The task is to find, among 11 crystals that contain nickel, one whose density is 7.57 g/cm³ to within 0.20 g/cm³. Each candidate is calculated in turn with PBEsol in the unnamed plane-wave code.

The table below lists the candidates with their mean atomic mass, which is already known.

| candidate | mean atomic mass (u) |
|---|---|
| Fe6Ni3IrRu2 (Cmmm) | 75.5 |
| NiCu3 (P4/mmm) | 62.3 |
| CdNi3P (Pm-3m) | 63.9 |
| Ti3Al2Ni3 (Pm) | 46.7 |
| NiH (rock salt) | 29.9 |
| AlNiRu2 (F-43m) | 72.0 |
| CrNi10W (Cm) | 68.6 |
| Al12NiAgRh2 (I4/mmm) | 43.5 |
| Ni8Pd3Pt (C2/m) | 82.0 |
| BaNiO2 (Cmcm) | 57.0 |
| Cr2NiS4 (C2/m) | 41.6 |

For crystals that contain nickel, earlier results suggest that the density tends to be higher when the mean atomic mass is higher. We let this guide the search.

1. A calculation for Ni8Pd3Pt comes first and yields 11.38 g/cm³.
2. This is too high, so we turn to a crystal with a lower mean atomic mass: BaNiO2, with 57.0 u. It gives 6.20 g/cm³.
3. Drawing a straight line through the last two points, we expect the target near a mean atomic mass of 63.6 u. The closest remaining candidate is CdNi3P, at 63.9 u, which yields 7.53 g/cm³.

The result fits the target of 7.57 g/cm³, so this is the crystal we wanted. In all, the search took three runs.